Finding a crystal of a chosen effective electron mass among crystals that contain gallium

Which of 9 crystals that contain gallium has an effective electron mass of 0.245 mₑ, within 0.010 mₑ? Candidates are calculated one after another with PBEsol, run in VASP 6.6.1.

The candidates and their band gap, taken from earlier calculations:

| candidate | structure | band gap (eV) |
|---|---|---|
| ScAl2GaP4 | Pm | 1.4 |
| ScGa4BN6 | P3m1 | 2.2 |
| Ga3InP4 | R3m | 1.0 |
| Sc3Al2GaN6 | Amm2 | 1.5 |
| AlGaInAs2P | Cc | 0.9 |
| AlGaO3 | R3c | 3.9 |
| Ga2Si2O7 | C2/c | 3.9 |
| GaCuSeS | P-4 | 0.5 |
| Y4AlGa3N8 | P3m1 | 1.2 |

The choice was guided by earlier results for crystals that contain gallium: where the band gap is larger, the effective electron mass is mostly larger as well.

First candidate: ScAl2GaP4. Result: 0.360 mₑ. Above target, so the next candidate has a smaller band gap: GaCuSeS at 0.5 eV, giving 0.076 mₑ. From a straight line through the two latest results, a band gap of about 1.0 eV is expected to meet the target. Ga3InP4, with 1.0 eV, is nearest among the remaining ones. Result: 0.116 mₑ. The value lies below the target. A larger band gap is therefore sought, and Y4AlGa3N8, at 1.2 eV, gives 0.247 mₑ. This crystal meets the target. The search was completed in four runs.